This section seeks the share of Ti replaced by Hf that brings the Young's modulus of Ti3VO8 (Cm) to 122.1 GPa within 0.7 GPa, using a series of SevenNet-0 calculations in SevenNet. The set of settings at which calculations were possible is limited to 0, 33.3, 66.7 and 100 %.

Calculated at 0 %, the value is 135.9 GPa.
A value that is too high at an extreme setting leaves only one direction open. Accordingly, 33.3 % was examined next, and it gave 131.1 GPa.
Drawing a straight line through the two most recent results suggests about 96 %. The run is therefore made at 100 %, the nearest available setting, and yields 121.8 GPa.
The result is therefore within the tolerance, and the search concludes.